Target minimum direct gap within single layers that contain sulfur

Goal: find which of 12 single layers that contain sulfur has a minimum direct gap of 1.90 eV, within 0.05 eV. The minimum direct gap is calculated for one candidate at a time with PBE+D3(BJ) in the unnamed plane-wave code.

Earlier calculations give the mean nearest-neighbour distance of every candidate:

\begin{tabular}{lr}
\hline
candidate & mean nearest-neighbour distance (Å) \\
\hline
Ga6TeSe3S2 & 2.441 \\
Sn3Se5S & 2.680 \\
ZrSnS4 & 2.561 \\
Hf2Se3S & 2.618 \\
ZrHf2Se4S2 & 2.601 \\
AsPS3 & 2.170 \\
Bi4Te3S3 & 2.870 \\
Sn3Se2S4 & 2.610 \\
ZrHfSn2S8 & 2.539 \\
HfSn2SeS5 & 2.569 \\
W4SeS7 & 2.420 \\
WS2 & 2.411 \\
\hline
\end{tabular}

Among single layers that contain sulfur, a larger mean nearest-neighbour distance has mostly gone with a smaller minimum direct gap in earlier results, so that guides which candidate to try. First candidate: ZrSnS4, with a minimum direct gap of 0.90 eV. Since the value is too low, AsPS3 is tried next for its smaller mean nearest-neighbour distance of 2.170 Å. It gives 2.33 eV. Since the value is too high, WS2 is tried next for its larger mean nearest-neighbour distance of 2.411 Å. It gives 1.92 eV. Found after three runs: this crystal is within the tolerance of the target value.